### AlP (wurtzite): minimum direct gap against biaxial strain in the (0001) plane

Question: at which biaxial strain in the (0001) plane does the minimum direct gap of AlP (wurtzite) reach 1.9 eV, within 0.1 eV? We answer this with PBEsol calculations in Quantum ESPRESSO. The list of possible settings is fixed: -1, 0, +1 and +2 %. Runs at other settings are not possible.

At 0 %, the first calculation gives 2.3 eV.

This is too high. One run does not show which way to go, so we try +2 % next. It gives 1.9 eV.

This matches 1.9 eV within the tolerance. No further runs are needed.